**Tuning the volume per atom of Hf3Si3N8 (C2) through the biaxial strain in the (001) plane**

To find the biaxial strain in the (001) plane that gives Hf3Si3N8 (C2) a volume per atom of 11.590 Å³ (within 0.010 Å³), I ran VASP 6.6.1 with PBEsol at several settings. The calculations can only be done at -0.5, 0, +0.5 and +1 %, so those are the values to pick from.

First I tried 0 %. The result was 11.517 Å³.

So far the value is too low. Since stretching a crystal usually gives it more volume, the next setting should be +0.5 %. It gives 11.591 Å³.

This lies within the tolerance of the target. The search took two runs.